For Ca2SiO4 (I4/mmm), which strain along [110] under uniaxial stress brings the static permittivity to 15.26, within 0.09? We calculate it with r2SCAN, using the unnamed plane-wave code. Only 0, +0.8, +1.6 and +2.4 % are possible settings for a run here.

Starting from 0 %, we obtain 14.80. The first run used a setting at the end of the range. Its result was too low. Only settings on one side remain. The next run uses +1.6 %. It gives 15.82. The linear estimate from the last two runs is about +0.72 %. The nearest setting we can use is +0.8 %: 15.26. The result matches 15.26 within the tolerance, which ends the search after three runs.